At which share of N replaced by Ge does NbN (I4_1md) have a distance to the site's neighbours of 2.378 Å, within 0.002 Å? To find out, we run LDA calculations in VASP at several settings. Here the available settings are 0, 5.56, 10 and 25 %, and results exist for no others.

Starting at 10 %, the result is 2.381 Å. That lies above the target. To learn which way to move, we add a run at 5.56 %, which gives 2.373 Å. The target of 2.378 Å lies between the results for 5.56 % and 10 %, which are neighbouring settings, yet neither result is within the tolerance. The closer of the two is 10 %, with 2.381 Å, and a straight line between the two results reaches the target at about 8.3 %.